We want to know the biaxial strain in the (001) plane for which the Fermi velocity of NbH (I4/mmm) comes to 5.114 ×10⁵ m/s within 0.060 ×10⁵ m/s. Calculations with r2SCAN, carried out in VASP, will tell us. You are limited to the settings -1.5, -0.75, 0, +0.75 and +1.5 %, and no runs can be made at values in between.

At 0 %, where we start, the calculation gives 5.681 ×10⁵ m/s. Because the result is too high and a single run says nothing about the direction, we add a run at −1.5 %. The result is 5.121 ×10⁵ m/s. Since the value now falls within the tolerance, no further runs are needed, and the search finishes after two runs.